## Finding the pressure that gives Ag2I3 (R-3c) a desired mean nearest-neighbour distance

We want to find the pressure at which Ag2I3 (R-3c) has a mean nearest-neighbour distance of 2.8899 Å, to within 0.0020 Å, using GFN1-xTB calculations in tblite. Calculations are available only at the following settings: 0, 2, 4 and 8 GPa.

A first calculation at 0 GPa yields 2.9227 Å.

The value so far is too high. Since pressure usually brings the atoms closer together, the next setting to try is 4 GPa, which gives 2.8885 Å.

This is within the tolerance, so the search ends here after two runs.